The task is to find which of 8 crystals of the Cu3Au type that contain cobalt has an elastic constant C11 of 201.39 GPa, give or take 3.00 GPa. Each candidate is calculated in turn with PBE, using VASP 6.6.1. For each of the candidates, the formation energy is known from previous calculations:

```json
[
  {"candidate": "Co3Pd", "formation energy (eV/atom)": 0.0659},
  {"candidate": "CoPd3", "formation energy (eV/atom)": 0.0511},
  {"candidate": "Co3Rh", "formation energy (eV/atom)": 0.0527},
  {"candidate": "Al3Co", "formation energy (eV/atom)": -0.2155},
  {"candidate": "Co3Ag", "formation energy (eV/atom)": 0.3519},
  {"candidate": "FeCo3", "formation energy (eV/atom)": 0.0129},
  {"candidate": "Co3Ru", "formation energy (eV/atom)": 0.1627},
  {"candidate": "AlCo3", "formation energy (eV/atom)": -0.1793}
]
```

Earlier results for crystals of the Cu3Au type that contain cobalt show that those with a higher formation energy mostly have a higher elastic constant C11 as well. This trend guides the choice among the candidates.

The calculation for FeCo3, the first candidate, gives 262.43 GPa.

The result is above the target. Turning to a crystal with a lower formation energy, we pick Al3Co (−0.2155 eV/atom) and get 200.26 GPa.

The value now falls within the accepted range around the target, so this is the crystal the search was after.